YNi2B2C (I4/mmm): finding the biaxial strain in the (001) plane that gives the wanted strain normal to the plane

At what biaxial strain in the (001) plane does the strain normal to the plane of YNi2B2C (I4/mmm) reach 0.831 %, within 0.200 %? We answer this with vdW-DF-cx calculations in SIESTA. Pick from -2, -1, +1 and +2 %. Those are the only settings we can run.

We start at +1 %. The result is −0.999 %. With the value too low, we look to what we know: a crystal that is stretched in a plane usually gets thinner across it. This points to −2 %, which gives 1.815 %. The linear estimate from the last two runs is about −1.0 %. The nearest setting is −1 %. There we get 0.952 %. The search ends here, after three runs, since this result meets the target within the tolerance.